Picking one of the crystals that contain tungsten by its formation energy

The task is to pick out, from 11 crystals that contain tungsten, a crystal whose formation energy is -0.3308 eV/atom within 0.0600 eV/atom. Each candidate is calculated in turn with PBEsol, using GPAW. Below, each candidate is listed with its mean atomic mass, which was known beforehand.

```
candidate  structure  mean atomic mass (u)
WPb2          P6_222                199.41
TaW2          I4/mmm                182.88
WSeO6           Pmm2                 44.85
W2N             R-3m                127.23
W3MoN4         P-6m2                 87.94
VW3Si6Ge2       C2/m                 76.35
ZnWO4          F-43m                 52.20
WSe3          P2_1/c                105.19
Nb2WCN2         P3m1                 68.28
WTeO6           Cmmm                 50.93
TaAl6W          C2/m                 65.84
```

Earlier results for crystals that contain tungsten show that those with a higher mean atomic mass mostly have a higher formation energy, so I used that to guide the choice. Starting with TaW2, the result was -0.1134 eV/atom. Since the result is above the target, I moved to a lower mean atomic mass and took W2N (127.23 u), which gave -0.2278 eV/atom. From the two latest results, a straight line suggests a mean atomic mass of roughly 77.13 u. Among the remaining candidates, VW3Si6Ge2 is closest with 76.35 u. Its result was -0.3525 eV/atom. That matches the target of -0.3308 eV/atom within the tolerance, so this is the crystal I was looking for. It took three runs to find it.